Runs with PBE in CP2K 2026.2 determine at which biaxial strain in the (0001) plane the maximum zone-centre phonon frequency without LO shift of Al2O3 (R3m) comes to 859.98 cm⁻¹, within 6.00 cm⁻¹. The settings open to calculation are -3, -2, -1 and 0 %, and no others.

The search starts at −3 %, with a result of 937.76 cm⁻¹. The result of the first run, made at an end of the range, is too high. Only settings on one side are left, and −2 % comes next, giving 896.44 cm⁻¹. A straight line through the last two runs reaches the target at about −1.1 %. The nearest available setting, −1 %, gives 856.66 cm⁻¹. This is within the tolerance. The search is complete after three runs.

All runs described above are listed below in the order in which they were made.

```
strain (%)	max. phonon at Γ, no LO shift (cm⁻¹)
-3	937.76
-2	896.44
-1	856.66
```